This section asks what biaxial strain in the (100) plane brings the volume per atom of In2SiGeO7 (Cm) to 13.09 Å³. A tolerance of 0.02 Å³ applies, and the calculations use MACE-MPA-0 in MACE 0.3.16. The accessible settings are limited to -1.5, -0.75, 0, +0.75 and +1.5 %.

Starting at 0 %, the calculation returns 12.95 Å³. Because stretching a crystal usually gives it more volume, the search can respond to a value that is too low in a definite way. It continues with +1.5 %. That run gives 13.14 Å³. With the target between the values at 0 % and +1.5 %, the search moves to +0.75 %. This run gives 13.05 Å³. The settings +0.75 % and +1.5 % are neighbours, and their results enclose the target of 13.09 Å³. Both fall outside the tolerance. Of the two, +0.75 % is closer, with 13.05 Å³. The target would be reached at about +1.08 % on a straight line between them.